### Finding the share of Sc replaced by Al that gives Sc2O3 (R-3c) a target band gap

At which share of Sc replaced by Al does the band gap of Sc2O3 (R-3c) reach 6.048 eV, within 0.090 eV? We answer this with PBEsol calculations in VASP 6.6.1. Only 0, 25, 50, 75 and 100 % can be chosen as settings for a run.

The starting run at 25 % comes out at 4.346 eV. That is too low, and from a single run we cannot tell which way to go. A second run at 50 % gives 4.704 eV. That step helped but did not reach the target, so we continue to 75 % and get 5.131 eV. The last step went the right way but not far enough, so we go further, to 100 %. This gives 6.035 eV. This matches the target of 6.048 eV within the tolerance, so the search stops after four runs.

The table below lists every run described above, in the order in which it was made.

```
share replaced (%)  band gap (eV)
25                          4.346
50                          4.704
75                          5.131
100                         6.035
```